Which of the crystals that contain antimony has the wanted band gap?

Out of 11 crystals that contain antimony, which one has a band gap of 2.48 eV (within 0.04 eV)? To find out, we calculated the band gap for the candidates one after the other, using r2SCAN in VASP. The structures we used were relaxed beforehand with a different method, PBEsol.

The known mean atomic mass values of the candidates are these:

| candidate | structure | mean atomic mass (u) |
|---|---|---|
| Al3SbAsN | P3m1 | 48.61 |
| PbSbAsO6 | P-31c | 55.54 |
| Cd3Sb2 | Pn-3m | 116.15 |
| CaCoNiSb2 | I-4m2 | 80.24 |
| LaFe4Sb12 | Im-3 | 107.26 |
| BaMnSb2 | I4/mmm | 108.95 |
| Al3In5Sb6P2 | Pm | 90.47 |
| Ga4SbP3 | P-43m | 61.70 |
| Ga2InSbP2 | Imm2 | 73.00 |
| Al2Ga2SbAs3 | Fmm2 | 67.49 |
| Al4Sb3P | Amm2 | 63.02 |

Among crystals that contain antimony, earlier results show that a smaller band gap is mostly found where the mean atomic mass is higher. This guided our choice.

We started with Cd3Sb2, which gives 0.00 eV.

Since this is too low, the next candidate should have a lower mean atomic mass. We chose PbSbAsO6 (55.54 u) and got 2.47 eV.

So this is the crystal we were looking for.